Among 13 crystals that contain silicon, the aim was to find one whose minimum direct gap is 0.620 eV, give or take 0.100 eV. Each candidate was calculated in turn with MS2, using GPAW. The structures had already been relaxed with r2SCAN before any of these calculations. The mean atomic mass of every candidate is already known and is listed below.

```
candidate	mean atomic mass (u)
CdSiSbAs (I2_12_12_1)	84.29
TiSiO4 (Cmmm)	23.32
SiC5 (P3m1)	14.69
Si5Ge7 (R3)	54.07
ZrSiC2 (P6_3mc)	35.83
Si2GeSnO8 (Imm2)	31.29
SiGeN2O (P2_1)	28.95
SiGeO4 (P321)	27.45
SiS2 (I-42d)	30.74
SiGe (Imm2)	50.36
SiSn (wurtzite)	73.40
Si2GeCO8 (C2)	22.40
Hf2SiPbO8 (Pm)	60.02
```

I chose candidates with one trend in mind: in earlier results for crystals that contain silicon, those with a higher mean atomic mass tend to have a smaller minimum direct gap.

1. The first candidate was ZrSiC2, with a minimum direct gap of 1.042 eV.
2. That is too high, so the next candidate had a higher mean atomic mass: SiGe, at 50.36 u. It gave 1.485 eV.
3. With SiGe the search went backwards, despite the rule of thumb, so the mean atomic mass evidently isn't everything. With the result too high, I turned to Hf2SiPbO8, which has a higher mean atomic mass (60.02 u), and obtained 1.825 eV.
4. The result for Hf2SiPbO8 moved away from the target, against the rule of thumb, so the mean atomic mass is clearly not all that counts. With the result too high, I turned to SiSn, which has a higher mean atomic mass (73.40 u), and obtained 0.643 eV.

This crystal fits the target, so no further candidates needed checking.